Finding the biaxial strain in the (0001) plane that gives SiGe (wurtzite) a target density

The aim is to find the biaxial strain in the (0001) plane at which SiGe (wurtzite) has a density of 3.85 g/cm³ (tolerance 0.01 g/cm³). Calculations were run with r2SCAN in VASP 6.6.1. The available settings are limited to 0, +1.2, +2.4 and +3.6 %.

The search begins at 0 %, which yields 3.93 g/cm³. The current value is too high, and stretching a crystal usually lowers its density. The search therefore continued with +2.4 %, which produced 3.77 g/cm³.

A straight line through the last two runs reaches the target at about +1.2 %. The nearest available setting is +1.2 %, which gives 3.85 g/cm³. This is within the tolerance of the target, so the search ends here.

The following table sets out each of these runs in turn, from first to last.

| strain (%) | density (g/cm³) |
|---|---|
| 0 | 3.93 |
| 2.4 | 3.77 |
| 1.2 | 3.85 |